# The biaxial strain in the (0001) plane at which AlGa5N6 (P31m) reaches a given mean nearest-neighbour distance

The task here is to find the biaxial strain in the (0001) plane at which the mean nearest-neighbour distance of AlGa5N6 (P31m) comes to 1.9511 Å, within 0.0010 Å. We answer it by calculation with PBEsol in Quantum ESPRESSO 7.5. We are restricted to the settings 0, +1.5, +3 and +4.5 %, since these are the only ones for which calculations can be run.

Starting at 0 %, we find 1.9233 Å. It helps here to recall that stretching a crystal usually moves its atoms apart. The value obtained so far is too low, so the next run uses +3 %, on the side this indicates, and yields 1.9448 Å. Drawing a straight line through the last two results, we expect the target at about +3.9 %. The closest setting we can use is +4.5 %. It gives 1.9511 Å. The target of 1.9511 Å is thus met within the tolerance, and the search ends.